The task: among 11 crystals that contain silicon, find one with a minimum direct gap of 2.667 eV, within 0.200 eV. Each candidate takes a PBE calculation in GPAW with local orbitals, run one after another.

We already have the mean atomic mass for all of them, as listed below.

| candidate | mean atomic mass (u) |
|---|---|
| SiSn3O8 (R-3) | 42.7 |
| SrCaSi (Pnma) | 51.9 |
| SnSiO4 (Fmmm) | 35.1 |
| MgCdSiGeO6 (R3) | 33.3 |
| Mg4SiGe (R-3m) | 33.0 |
| SiSnC2 (P3m1) | 42.7 |
| Si2GeN4 (P2_1/m) | 26.4 |
| SiO2 (rutile) | 20.0 |
| ZrSiO4 (F-43m) | 30.6 |
| SnSiO4 (I4_1md) | 35.1 |
| TiSiO4 (Pmn2_1) | 23.3 |

Earlier results for crystals that contain silicon show that those with a higher mean atomic mass mostly have a smaller minimum direct gap. We use this to guide the choice. Candidate one is SrCaSi, and its minimum direct gap is 0.451 eV. This lies below the target. A crystal with a lower mean atomic mass comes next, namely SnSiO4 (Fmmm) (35.1 u), and the result is 2.084 eV. A straight line through the last two results puts the target at a mean atomic mass of about 29.1 u. Of the crystals left, ZrSiO4 (30.6 u) comes nearest, and it gives 4.954 eV. That is too high, so the next crystal should have a higher mean atomic mass: MgCdSiGeO6, with 33.3 u. It gives 2.796 eV. This is the crystal we were looking for.